This search seeks the pressure for which the lattice parameter a of Cd3Te2Se (I-4m2) equals 4.363 Å within 0.006 Å. All runs are bond-order calculations in LAMMPS. Only the settings 0, 1.5, 3 and 4.5 GPa are available for calculation.

Starting at 0 GPa, the result is 4.488 Å. The last result was too high. The relevant physical fact is that pressure usually shortens the lattice parameters. Accordingly, 1.5 GPa was chosen next. This run gave 4.442 Å. Drawing a straight line through the last two runs gives about 4.1 GPa. At 4.5 GPa, the nearest available setting, the result is 4.363 Å. This result matches the target of 4.363 Å within the tolerance. The search ends here, after three runs.

The runs described above are summarized below in the order in which they were performed.

| pressure (GPa) | a (Å) |
|---|---|
| 0 | 4.488 |
| 1.5 | 4.442 |
| 4.5 | 4.363 |